We look for the biaxial strain in the (010) plane that brings the strain normal to the plane of Cs2HgS2 (Pbam) to 2.388 %, with a tolerance of 0.200 %. The calculations use PBEsol as implemented in VASP 6.6.1. Runs are only possible at the following settings: -2.4, -1.2, +1.2 and +2.4 %.

The search begins at -1.2 %, with a result of 1.180 %. So far the value is too low. Since a crystal that is stretched in a plane usually gets thinner across it, the next run moves to the side that this points to, with -2.4 %, and gives 2.476 %.

This meets the tolerance, and the search ends here, having taken two runs in total. Between the runs, an interpolation suggests that 2.388 % is reached exactly at about -2.32 %.